## Adjusting the strain along [0001] under uniaxial stress to obtain a chosen Poisson's ratio for GaInN2 (R3m)

In this section I look for the strain along [0001] under uniaxial stress that brings the Poisson's ratio of GaInN2 (R3m) to 0.298, within 0.001, with calculations done in Quantum ESPRESSO 7.5 at the PBEsol level. Only the settings -0.5, 0, +0.5 and +1 % were available for the runs.

Starting at 0 %, the calculation returns 0.304. Because the value is too high and the direction is not yet known, the next run was made at +0.5 %, and it gives 0.301. A linear estimate from the last two runs puts the target near +1.00 %, so I chose the nearest available setting, +1 %, where the result is 0.298. This meets the target of 0.298 within the tolerance, which brought the search to an end.

The following table brings together each of these runs, listed in the order they were done.

```
strain (%)  Poisson's ratio
0                     0.304
0.5                   0.301
1                     0.298
```